Among 15 films with (11-20) faces, one is sought with an ionisation energy of 5.4 eV, within 0.1 eV. Since each ionisation energy must be calculated with HSE06 in VASP, the candidates are taken one by one. The geometries entering these calculations come from an earlier relaxation with PBEsol. Earlier calculations give the band gap for each candidate, as shown below.

| candidate | crystal structure | film | band gap (eV) |
|---|---|---|---|
| In3SbAs2(11-20) | P3m1 | 8.8 Å | 1.397 |
| Sn2PbSe3(11-20) | P-3m1 | 4.2 Å | 1.763 |
| Li2BrCl(11-20) | P3m1 | 16.0 Å | 6.483 |
| CdSiCS(11-20) | P3m1 | 10.0 Å | 1.675 |
| Cd2HgTe2Se(11-20) | P3m1 | 6.7 Å | 1.938 |
| LiSbTe2(11-20) | R-3m | 8.5 Å | 1.062 |
| Al2SbP(11-20) | R3m | 4.1 Å | 2.548 |
| Ga3SbAsP(11-20) | P3m1 | 6.1 Å | 0.769 |
| TiSiC2(11-20) | P3m1 | 9.7 Å | 1.744 |
| B2PN(11-20) | R3m | 5.8 Å | 2.030 |
| GeSn2Te2S(11-20) | P3m1 | 6.3 Å | 0.669 |
| MgSnN2(11-20) | R3m | 6.8 Å | 1.377 |
| Ge4SnTe2S3(11-20) | R3m | 8.1 Å | 1.200 |
| AlGaSbAs(11-20) | P3m1 | 8.4 Å | 1.790 |
| Ag6TeO6(11-20) | R-3 | 10.3 Å | 1.374 |

For films with (11-20) faces, earlier results indicate that a larger band gap mostly goes with a higher ionisation energy, and the choice of candidates is guided by this.

The calculation for CdSiCS(11-20), the first candidate, yields 5.2 eV. Too low. We move to a larger band gap and take B2PN(11-20), whose band gap is 2.030 eV. The result is 5.9 eV. A linear estimate from the last two results suggests a band gap of about 1.776 eV. The closest remaining candidate is Sn2PbSe3(11-20), at 1.763 eV, which yields 5.1 eV. The value is below the target, which points to a larger band gap. Accordingly, Cd2HgTe2Se(11-20) (band gap 1.938 eV) is calculated and gives 5.7 eV. Too high. We move to a smaller band gap and take AlGaSbAs(11-20), whose band gap is 1.790 eV. The result is 5.5 eV. Since this is within the tolerance, this crystal is the one that was looked for.